# Finding the biaxial strain in the (0001) plane that gives SiGe2Pb (P3m1) a target density

Using GPAW with PBE, we search for the biaxial strain in the (0001) plane at which SiGe2Pb (P3m1) has a density of 5.91 g/cm³, to within 0.01 g/cm³. Runs can be done at -1.5, -0.75, 0, +0.75 and +1.5 %, but not at any setting in between or beyond.

At 0 %, the first result is 5.84 g/cm³. The current result is too low. Given that stretching a crystal usually lowers its density, the setting -0.75 % is the sensible next step, and it yields 5.91 g/cm³. This lies within the tolerance, and we stop here after two runs.